A mean nearest-neighbour distance of 2.429 Å, within 0.020 Å, is sought among 9 crystals of space group P-6m2. Candidates are calculated one after another with PBE+D3 in CP2K 2026.2.

Each candidate's mean atomic mass is known beforehand, as listed below.

| candidate | mean atomic mass (u) |
|---|---|
| GaInS2 | 62.2 |
| Cu3SbP | 68.7 |
| GaHgTeSe | 119.2 |
| Cu3AsP | 59.3 |
| Cu3BiP | 86.1 |
| AlBPN | 20.7 |
| InBPN | 42.7 |
| ZnGeN2 | 41.5 |
| Al2SeS | 41.2 |

Earlier results for crystals of space group P-6m2 suggest a rule. A higher mean atomic mass mostly comes with a larger mean nearest-neighbour distance. Candidates were chosen with this in mind.

1. The search starts with Cu3AsP. The result is 2.271 Å.
2. This falls short of the target. Cu3SbP is chosen next, since its mean atomic mass of 68.7 u is higher. The result is 2.295 Å.
3. The result is below the target. So the next candidate has a higher mean atomic mass: Cu3BiP, at 86.1 u. It gives 2.307 Å.
4. The value is too low. The search moves to a higher mean atomic mass. GaHgTeSe, with 119.2 u, gives 2.593 Å.

Of the values computed in four runs, the one for Cu3BiP (2.307 Å) came closest. By those results and the search rule, the wanted crystal should have a mean atomic mass between 86.1 u and 119.2 u. No untried candidate falls there, so the search ends without a result.